A wanted mean nearest-neighbour distance among crystals that contain caesium

The search covers 12 crystals that contain caesium. Goal: a mean nearest-neighbour distance of 3.050 Å, within 0.030 Å. Each candidate is run separately with PET-OMat-S in UPET. Each candidate comes with a known mean atomic mass, as follows:

| candidate | mean atomic mass (u) |
|---|---|
| Cs2KLiCl4 (P4mm) | 56.71 |
| CsCu2I3 (Cmcm) | 106.78 |
| Cs3La2LuS6 (C2/m) | 86.99 |
| Cs2Sn2I3Br3 (Pmmm) | 112.37 |
| Cs2Ge2Br3Cl3 (P-4m2) | 75.71 |
| Cs3NbAl2C3 (P-62m) | 64.63 |
| CsSnBrCl2 (P4/mmm) | 80.48 |
| CsFeMo2O8 (P-3m1) | 42.39 |
| Cs2Cd2I3Cl3 (P-4m2) | 97.77 |
| CsGaS2 (C2/c) | 66.69 |
| Cs2GePbCl6 (P4/mmm) | 75.84 |
| CsBiP2Se6 (P2_1) | 87.77 |

Among crystals that contain caesium, those with a higher mean atomic mass mostly have a larger mean nearest-neighbour distance, according to earlier results. The choice follows that.

First up: Cs2Ge2Br3Cl3. Result: 2.947 Å. To bring the value up, the next candidate has a higher mean atomic mass: CsSnBrCl2 (80.48 u). It returns 3.076 Å. That matches 3.050 Å within the tolerance, so this is the crystal.